Which of 14 films with (11-20) faces that contain nickel has a work function of 4.668 eV, within 0.040 eV? To answer this, the work function is calculated for one candidate at a time with PBEsol in VASP. Values of the mean nearest-neighbour distance, taken from earlier calculations, are shown for every candidate in the table.

```
candidate          crystal structure   film  mean nearest-neighbour distance (Å)
CoNiPt(11-20)                   P3m1  6.6 Å                               2.3973
NiPt(11-20)                     R-3m  6.7 Å                               2.5060
NiAg(11-20)                  WC type  5.4 Å                               2.4440
CoNi2Si6(11-20)                P-3m1  7.6 Å                               2.2985
NiSi2(11-20)                   P-3m1  4.3 Å                               2.2645
La2Ni2I(11-20)                 P-6m2  6.1 Å                               2.7500
Al2Ni(11-20)                   P-3m1  8.3 Å                               2.3963
CoNiO2(11-20)                   R-3m  8.3 Å                               1.8052
Ni(11-20)                        hcp  6.1 Å                               2.3614
CoNiSi4(11-20)                  R-3m  5.7 Å                               2.2909
Al3Ni(11-20)                    R-3m  5.6 Å                               2.4692
NiTe(11-20)                NiAs type  4.0 Å                               2.4878
Sc2Ni2SnTe(11-20)                R3m  6.4 Å                               2.5385
Ni2MoSi3(11-20)                  R3m  7.5 Å                               2.2950
```

Previous results show a trend within films with (11-20) faces that contain nickel: a larger mean nearest-neighbour distance mostly goes with a smaller work function. The search uses this to choose.

As a starting point, CoNi2Si6(11-20) is calculated, giving a work function of 4.949 eV.

This is too high, so a crystal with a larger mean nearest-neighbour distance comes next: NiAg(11-20), whose mean nearest-neighbour distance is 2.4440 Å. It gives 4.438 eV.

From a straight line through the two latest points, a mean nearest-neighbour distance of about 2.3785 Å is expected to meet the target. Next comes Ni(11-20), whose mean nearest-neighbour distance of 2.3614 Å is the closest available, with a result of 4.683 eV.

This crystal is therefore the one sought, and the search ends.